This section searches 12 films with (001) faces for one with an ionisation energy of 5.64 eV to within 0.08 eV, calculating the ionisation energy of each candidate in turn with PBE in GPAW 26.7.0 with local orbitals. The crystal structures were relaxed beforehand with PBEsol.

The band gap of each candidate, known from earlier calculations, is listed below.

```
candidate,crystal structure,film,band gap (eV)
TeO2(001),P4_32_12,11.2 Å,3.03
Ta2SbN5(001),–,"10 Å, Sb at the surface",0.56
SiO2(001),–,"9 Å, O at the surface",4.01
Ta2NbN5(001),–,"10 Å, Nb at the surface",1.10
Ta3N5(001),–,"10 Å, Ta at the surface",1.08
CaTiO3(001),Pnma,5.3 Å,3.03
Si5S2O8(001),–,"9 Å, S at the surface",3.17
ZnO(001),rock salt,10.7 Å,0.80
TiO2(001),I4_1/amd,11.9 Å,1.30
PbSe(001),rock salt,15.3 Å,0.66
Ta2VN5(001),–,"10 Å, V at the surface",0.90
Ge(001),diamond,"4.3 Å, H-capped",2.34
```

For films with (001) faces, earlier results indicate that the ionisation energy is mostly higher when the band gap is larger. This is used to select candidates.

The search begins with Ge(001), for which the calculated ionisation energy is 5.31 eV. Since the result falls short of the target, the search turns to TeO2(001), whose band gap is larger, at 3.03 eV. Its result is 5.59 eV. This is within the tolerance of the target, so this crystal is the one sought.